Searching among crystals that contain nitrogen for a chosen band gap

Calculations with LDA in SIESTA are made one candidate at a time, to find which of 11 crystals that contain nitrogen has a band gap of 0.7 eV, within 0.1 eV. Structural relaxation was done beforehand, with PBE. Each candidate comes with a known mean atomic mass, shown in the following table.

| candidate | structure | mean atomic mass (u) |
|---|---|---|
| ScAlIn2N4 | Cm | 45 |
| Al2GaInN4 | Cm | 37 |
| AlInB2N4 | Pm | 27 |
| Y2Sc2Al3N7 | R-3m | 32 |
| Zr3Hf3N8 | Imm2 | 66 |
| Al2Ga2PN3 | Pmm2 | 33 |
| Hf5TaN6 | Amm2 | 96 |
| Hf4CN | Cmmm | 123 |
| AlGaIn3Sb3N2 | Cm | 83 |
| ZrHfN2 | Pmmn | 74 |
| AlGa3InN5 | Cm | 42 |

Earlier results for crystals that contain nitrogen show that those with a higher mean atomic mass mostly have a smaller band gap, which helps guide the choice.

To begin, ZrHfN2 is calculated. Its band gap is 0.0 eV. To bring the value up, a crystal with a lower mean atomic mass is chosen: AlGa3InN5, at 42 u. It gives 1.4 eV. Joining the last two results with a straight line points to a mean atomic mass of roughly 58 u. That makes Zr3Hf3N8, with 66 u, the next choice. It returns 0.6 eV. This crystal fits, and the search ends here.